This section determines which biaxial strain in the (110) plane brings the band gap of Al4SbAs2P (I-4) to 1.054 eV within 0.010 eV, using RPBE in SIESTA 5.4.2. Structural relaxation preceded these calculations and was performed with r2SCAN. Calculations are available only at 0, +0.8, +1.6 and +2.4 %.

Beginning at +0.8 %, the calculation returns 1.123 eV. The result lies above the target. To find out which way to move, a second run is made at +2.4 %, giving 1.016 eV. A straight line through the last two runs reaches the target at about +1.83 %. The nearest available setting is +1.6 %, which gives 1.077 eV. No available setting meets the tolerance. The results for +1.6 % and +2.4 %, which are neighbours, bracket the target of 1.054 eV without reaching it. Of the two, +1.6 % comes closest at 1.077 eV. Linear interpolation places the target at about +1.90 %.